**Determination of the share of Te replaced by S yielding a specified lattice parameter c for Cd3HgTe4 (Cm)**

A lattice parameter c of 7.714 Å, within 0.040 Å, was sought for Cd3HgTe4 (Cm) by varying the share of Te replaced by S. All runs were performed with Stillinger-Weber in LAMMPS. Results can be obtained at 0, 25, 50, 75 and 100 %, and at no other settings.

At 50 %, the first calculation yielded 7.569 Å. As the value was too low and the direction of change was not yet known, a second run was made at 25 %. It gave 7.737 Å. The target of 7.714 Å was thus met within the tolerance, and no further runs were made.